For LaMg3 (Fm-3m), the share of Mg replaced by Ag is varied until the density reaches 8.4 g/cm³ within 0.2 g/cm³. All runs use r2SCAN in VASP. The set of permitted settings is limited to 0, 33.3, 66.7 and 100 %.

Starting at 33.3 %, the run returns 5.2 g/cm³.

The result lies below the target. To find the direction, a second run at 100 % is needed, and it gives 8.4 g/cm³. This is within the tolerance of the target, and the search ends after two runs.